**Finding the share of Zr replaced by Ta that gives ZrB2 (P6/mmm) a target volume per atom**

Task: find the share of Zr replaced by Ta at which the volume per atom of ZrB2 (P6/mmm) reaches 9.192 Å³, within 0.060 Å³. Each run calculates the volume per atom with PBEsol in VASP. The available settings are 0, 33.3, 66.7 and 100 %. Runs at other settings are not possible.

The search starts at 0 % with a result of 10.089 Å³. The first run used an end of the available range and gave a value above the target. Only settings on one side remain, so 33.3 % is run next. It gives 9.691 Å³. The last two runs give a linear estimate of about 75 %, so the next run is at 66.7 %, the nearest available setting. It gives 9.343 Å³. Since the last step fell short, the next run goes on to 100 % and gives 9.052 Å³. Neither of the neighbouring settings 66.7 % and 100 % gives a result within the tolerance, although 9.192 Å³ lies between their results. The nearer result is that of 100 %, 9.052 Å³. The target would be reached at about 84 % on a straight line between them.